Calculations with CP2K at the LDA level are applied to 11 crystals of space group I4/mmm, one at a time, to find a crystal whose density is 4.93 g/cm³ within 0.20 g/cm³.

The table below gives the mean atomic mass of each candidate, which is known beforehand.

```
candidate,mean atomic mass (u)
TiAl3,32.2
Cu3Sn,77.3
Mg3Zn2Se5,59.9
CaIn,77.4
Mg2SiO4,20.1
Pb3SeS2,127.4
Cd3Br4F2,77.2
YSc2N3,36.8
CaHg2P2,100.6
Cu3Ge,65.8
Cu3Si,54.7
```

Earlier results for crystals of space group I4/mmm point to a common trend: where the mean atomic mass is higher, the density is mostly higher as well. This relation guided the choice of candidates. Calculated first, Cd3Br4F2 has a density of 4.43 g/cm³. Too low a result leads next to CaIn, whose mean atomic mass of 77.4 u is higher, and the calculation gives 4.94 g/cm³. As this result meets the target within the tolerance, this crystal is the one being looked for, and the search was complete after two runs.